The aim is to find, among 13 crystals that contain cadmium, one with a longitudinal speed of sound of 2.690 km/s, within 0.050 km/s. We calculate the longitudinal speed of sound for one candidate at a time with PET-OMAD-S in UPET 0.3.1. From earlier calculations, the candidates have the following values of volume per atom:

| candidate | structure | volume per atom (Å³) |
|---|---|---|
| SrCd2Ge2 | I4/mmm | 23.238 |
| ZnCd3Se4 | Pm | 26.615 |
| Cd2Pb3Te2S3 | R3m | 26.016 |
| Cd4TeSeS2 | Amm2 | 27.778 |
| CdCl2 | Pnnm | 24.423 |
| Cd2Sn2TeSe3 | P4/mmm | 25.378 |
| Cs2CdPbBr6 | P4/mmm | 36.843 |
| CdHgAs4 | F222 | 25.075 |
| Cd4TeSe2S | C2/m | 22.898 |
| CdHgTeSe | R3m | 31.373 |
| GaInCdTe4 | I-4 | 32.592 |
| Ca2Mg3CdSb4 | Cm | 27.672 |
| Zn3CdO4 | Cm | 12.797 |

In earlier results for crystals that contain cadmium, the ones with a larger volume per atom have mostly had a lower longitudinal speed of sound. We use this to pick the next candidate. The search begins with SrCd2Ge2, at 3.334 km/s. That is too high, so next comes a crystal with a larger volume per atom: Cd4TeSeS2, at 27.778 Å³. It gives 3.663 km/s. With Cd4TeSeS2, the result moved away from the target instead of toward it. The volume per atom isn't all that counts, so we go on with the search. Since that is too high, we pick Cs2CdPbBr6, whose volume per atom is larger at 36.843 Å³. Its result is 2.708 km/s. This crystal is the one we were after, and the search ends.